Looking through crystals that contain hafnium for the right refractive index at 589 nm with excitons

To find which of 10 crystals that contain hafnium has a refractive index at 589 nm with excitons within 0.01 of 2.35, I calculated the candidates in turn with G0W0+BSE, using VASP 6.6.1. All structures had been relaxed with r2SCAN first, and I used them as they were.

For guidance I used the known mean atomic mass of each candidate, given in this table.

<table>
<tr><th>candidate</th><th>mean atomic mass (u)</th></tr>
<tr><td>Ca3HfTiO7 (I4mm)</td><td>38.2</td></tr>
<tr><td>ZrHf3O8 (Amm2)</td><td>62.9</td></tr>
<tr><td>Ba2ZrHfO6 (Fm-3m)</td><td>64.0</td></tr>
<tr><td>BaHfAl2O6 (P4/mmm)</td><td>46.6</td></tr>
<tr><td>Hf3GeO8 (Pmmm)</td><td>61.3</td></tr>
<tr><td>HfO2 (Pnma)</td><td>70.2</td></tr>
<tr><td>ZrHf2GeO8 (C2/m)</td><td>54.1</td></tr>
<tr><td>Li2HfF6 (P-31m)</td><td>34.0</td></tr>
<tr><td>Ca3ZrHfO7 (I4mm)</td><td>41.8</td></tr>
<tr><td>Sr3HfSnO7 (I4mm)</td><td>56.0</td></tr>
</table>

For crystals that contain hafnium, previous results suggest that a higher mean atomic mass tends to mean a higher refractive index at 589 nm with excitons, and I picked candidates accordingly. I started with Hf3GeO8, whose refractive index at 589 nm with excitons came out at 2.10. Too low. Next I took HfO2, whose mean atomic mass is higher (70.2 u), and got 2.35. So this one fits, and I did not need to look further.